Which of 10 crystals of the NiAs type has a density of states near the Fermi level of 0.25 states/eV per atom, within 0.03 states/eV per atom? Candidates are calculated one at a time with MS2 in GPAW. Crystal structures come from a prior relaxation with PBE.

The mean atomic mass of each candidate is already known:

```
candidate  mean atomic mass (u)
VP                         41.0
PdSe                       92.7
CdTe                      120.0
HfN                        96.2
FeTe                       91.7
ZnTe                       96.5
CrTe                       89.8
SiGe                       50.4
FeS                        44.0
FeSe                       67.4
```

Within crystals of the NiAs type, candidates with a higher mean atomic mass have mostly shown a lower density of states near the Fermi level in earlier results, which directs the selection. SiGe comes first and gives 0.36 states/eV per atom. The result lies above the target, so the search moves to a higher mean atomic mass. CrTe, at 89.8 u, gives 1.22 states/eV per atom. The step to CrTe led away from the target, which shows that mean atomic mass is only a rough guide. The search proceeds. Next, with a higher mean atomic mass: CdTe (120.0 u), giving 0.19 states/eV per atom. Since the value is too low, the next candidate is ZnTe, whose mean atomic mass is lower (96.5 u). Result: 0.28 states/eV per atom. The search stops here, since this crystal matches 0.25 states/eV per atom.